We look for the biaxial strain in the (001) plane at which the density of ZrO2 (P4_2/nmc) reaches 6.09 g/cm³, within 0.01 g/cm³, using CHGNet 0.3.0 in the chgnet package. The available settings are -3.6, -2.4, -1.2 and 0 %, and runs are limited to these.

Starting at 0 %, the calculation yields 5.82 g/cm³.

So far the result is too low. Given that stretching a crystal usually lowers its density, −2.4 % is the natural next step, and it gives 6.00 g/cm³.

Drawing a straight line through the last two points puts the target near −3.6 %. We run the closest available setting, −3.6 %, and get 6.08 g/cm³.

That is close enough to the target of 6.09 g/cm³, and the search stops here.

Below is every run from this study, in chronological order.

```
strain (%),density (g/cm³)
0,5.82
-2.4,6.00
-3.6,6.08
```